This section records a search for the pressure at which the volume per atom of ZrO2 (fluorite) equals 10.66 Å³ to within 0.03 Å³. All runs used PET-OMAD-S in UPET 0.3.1. Calculations are possible at 0, 4, 8, 12 and 16 GPa only, and at no other setting.

A first calculation at 0 GPa gives 10.81 Å³. So far the value is too high. Since pressure lowers the volume per atom, I moved to 8 GPa, which gives 10.49 Å³. Drawing a straight line through the last two points puts the target at about 3.8 GPa. At 4 GPa, the closest available setting, the result is 10.64 Å³. That result lies close enough to the target of 10.66 Å³, and the search stops after three runs.